Pressure as a control on the lattice parameter b of Cs4Ge3S3 (Fmm2)

We want the lattice parameter b of Cs4Ge3S3 (Fmm2) at 9.92 Å, within 0.01 Å. Calculations with PBEsol in SIESTA tell us which pressure achieves this. We treat the settings as a discrete list: 0, 0.5, 1 and 1.5 GPa. A run at any value outside this list is not possible.

We begin at 0.5 GPa, which gives 10.00 Å.

So far the result is too high. We know that pressure usually shortens the lattice parameters. This points us to 1.5 GPa, and the run there gives 9.86 Å.

We fit a straight line to the last two runs and read off about 1.07 GPa. The run at 1 GPa, nearest to that, gives 9.92 Å.

This is within the tolerance, so the search stops here.